Calculations with PBEsol in Quantum ESPRESSO were run for Hf3TiO8 (Immm) to find the strain along [100] under uniaxial stress giving a band gap of 2.67 eV, within 0.01 eV. Calculations were possible only at -3, -1.5, 0, +1.5 and +3 %, so the search was restricted to these settings.

Starting at +1.5 %, the calculation returned 2.57 eV. Because the value was too low and one run could not tell the direction, the next run was placed at +3 %. It gave 2.51 eV.

Drawing a straight line through the last two results gave about −1.0 % for the target. The run at −1.5 %, the nearest possible setting, gave 2.67 eV. This met the requirement, and no further runs were made.